Which biaxial strain in the (100) plane brings the volume per atom of Ga3SbAs2 (Imm2) to a set value?

The task is to find the biaxial strain in the (100) plane at which Ga3SbAs2 (Imm2) has a volume per atom of 24.45 Å³, within 0.06 Å³. Calculations with MACE-MPA-0+D3(BJ) in MACE 0.3.16 provide the answer. You can run the calculation only at -3, -2, -1 and 0 %.

You start at 0 % and obtain 24.63 Å³. So far the result is too high. We know that stretching a crystal usually gives it more volume. This tells us which side to search, and the next run uses -2 %, which gives 24.02 Å³. The last two runs, joined by a straight line, suggest about -0.6 %. The closest available choice is -1 %, and it yields 24.32 Å³. None of the available settings works. The results for -1 % and 0 % enclose the target of 24.45 Å³, and both lie outside the tolerance. Of the two, -1 % comes closest with 24.32 Å³. A linear estimate places the target at about -0.6 %.